Finding which of the crystals of three elements reach a wanted longitudinal speed of sound

This section asks which of 15 crystals of three elements reaches a longitudinal speed of sound of 7.19 km/s, to within 0.20 km/s. Candidates are calculated one by one with PBEsol in VASP 6.6.1.

The candidates and their known mean atomic masses are listed below.

```
candidate          mean atomic mass (u)
Na3AsS3 (R3c)                     34.30
Ba2SO (P4/mmm)                    80.68
Li9Bi2Sb (Immm)                   50.18
LiRuN (P6_3mc)                    40.67
BeMoO4 (F-43m)                    28.16
LiAuSn (P6_3/mmc)                107.54
GaAl3As4 (Pmm2)                   56.29
SrZrO3 (P4/mbm)                   45.37
NiIrRu2 (P-6m2)                  113.26
Ti2TaAl5 (P4/mmm)                 51.45
K2AuP (Cmcm)                      76.53
MgZrN2 (R-3m)                     35.89
Hg3Te2Se (Imm2)                  155.99
CsInS2 (R-3m)                     77.96
Cs2MnCl6 (Fm-3m)                  59.27
```

The choice of candidates rests on earlier results for crystals of three elements. In these, the longitudinal speed of sound is mostly lower where the mean atomic mass is higher.

Beginning with Hg3Te2Se, the calculated longitudinal speed of sound is 2.83 km/s. Being below the target, this calls for a candidate with a lower mean atomic mass. K2AuP, at 76.53 u, gives 2.95 km/s. Since the result is too low, BeMoO4 is chosen next for its lower mean atomic mass of 28.16 u. It yields 7.14 km/s. With this result, the target of 7.19 km/s is met within the tolerance. The crystal sought has thus been found.